I looked for a crystal among 10 crystals that contain titanium with a band gap of 4.306 eV, give or take 0.200 eV. Each candidate was calculated in turn with r2SCAN in GPAW 26.7.0. The crystal structures were relaxed with PBEsol before these calculations.

The candidates, with their known mean atomic mass:

| candidate | mean atomic mass (u) |
|---|---|
| MgTiBi2O6 (R-3) | 58.6 |
| Ti2CrWC4 (R-3m) | 47.5 |
| TiInCu2 (Heusler) | 72.4 |
| TiTe (NiAs type) | 87.7 |
| TiC (zinc blende) | 29.9 |
| TiCr2WC2 (P4mm) | 60.0 |
| TiSiCO6 (P2) | 20.4 |
| Ba2HfTiO6 (Amm2) | 59.7 |
| Ca6TiO8 (Fm-3m) | 27.8 |
| TiAlRu2 (P4/mmm) | 69.2 |

The choice follows a trend seen earlier among crystals that contain titanium, where a higher mean atomic mass mostly goes with a smaller band gap.

I started with TiTe, which gives 0.000 eV.

To bring the value up I chose TiC, with a lower mean atomic mass (29.9 u). It gives 0.673 eV.

Too low. I moved to TiSiCO6, whose mean atomic mass is lower at 20.4 u, and got 4.223 eV.

This is the crystal I was looking for, so the search ends here.